Which of 12 crystals that contain indium has a band gap of 1.2 eV, within 0.1 eV? The band gap is calculated with mBJ in VASP 6.6.1, one candidate at a time. Geometries come from an earlier relaxation with PBE. Already available for every candidate is its mean atomic mass:

| candidate | structure | mean atomic mass (u) |
|---|---|---|
| YInTe3 | Cc | 117.3 |
| InP | zinc blende | 72.9 |
| Al2GaIn2P5 | Cm | 50.8 |
| Sc2InN3 | I4/mmm | 41.1 |
| ScIn3O6 | R3 | 48.5 |
| In4AsP3 | Cc | 78.4 |
| Ga3InO6 | Pc | 42.0 |
| CaLiInF6 | P-31c | 30.6 |
| YAl2InAs4N8 | Cm | 41.8 |
| ScAl2InN4 | Pm | 33.7 |
| Al5InN6 | C2/m | 27.8 |
| AlInP2 | R3m | 50.9 |

Among crystals that contain indium, a higher mean atomic mass has mostly gone with a smaller band gap in earlier results, and the search uses this. YInTe3 comes first and gives 1.0 eV. The result is below the target. We move to a lower mean atomic mass and take In4AsP3 (78.4 u), which gives 1.1 eV. This crystal is the one sought, and the search ends here.